**Searching crystals of three elements for a target effective hole mass**

Using CP2K with PBE+D3(BJ), we calculate the effective hole mass of 11 crystals of three elements, one at a time, looking for a value of 0.64 mₑ within 0.03 mₑ. The table below lists the band gap of every candidate, taken from earlier calculations.

```
candidate	band gap (eV)
BaLi2S2 (P-3m1)	2.81
Ga2TeSe (Cm)	0.66
SrIF (P4/nmm)	4.41
GaInP2 (R3m)	0.62
HgPbSe2 (P3m1)	0.50
Sn3Se2S4 (P3m1)	0.76
AlGa2As3 (C222_1)	0.87
Mg2SnBr6 (C2/m)	2.72
BaAg2S2 (P-3m1)	0.85
Sr2SeO (R-3m)	1.88
AlGa2As3 (P6_3mc)	0.66
```

To guide the choice, we rely on earlier results for crystals of three elements: where the band gap is larger, the effective hole mass is mostly larger as well. Our first candidate, SrIF, gives 0.87 mₑ. Since the value is too high, we try BaLi2S2, whose band gap is smaller at 2.81 eV. The result is 0.63 mₑ. This is the crystal we were looking for, so the search stops here.